I want to find the strain along [001] under uniaxial stress at which the mean nearest-neighbour distance of W2MoSi6 (C222) reaches 2.5607 Å, within 0.0010 Å, using optB88-vdW calculations in CP2K 2026.2. For this, I am restricted to runs at -1.5, -1, -0.5 and 0 %.

The first run, at 0 %, gives 2.5778 Å.

So far the result is too high. I know that stretching a crystal usually moves its atoms apart, so the next setting to try was -1 %. It gave 2.5606 Å.

This is within tolerance, so the search ends after two runs.

Between the runs, an interpolation puts exactly 2.5607 Å at about -0.994 %.